**Finding the pressure that gives CuAg4AuSn4 (Pm) the wanted lattice parameter c**

Here we search for the pressure at which the lattice parameter c of CuAg4AuSn4 (Pm) equals 7.51 Å to within 0.01 Å, using PBEsol in VASP. The workflow supports runs at 0, 1, 2 and 4 GPa and at no other settings.

The starting point is 1 GPa, with a result of 7.57 Å. The value so far is too high. Since pressure usually shortens the lattice parameters, the next setting to try is 2 GPa, which gave 7.55 Å.

A linear estimate based on the last two runs gives about 4.0 GPa. The closest available choice is 4 GPa, which yields 7.51 Å. This meets the target of 7.51 Å within the tolerance, so no further runs are needed.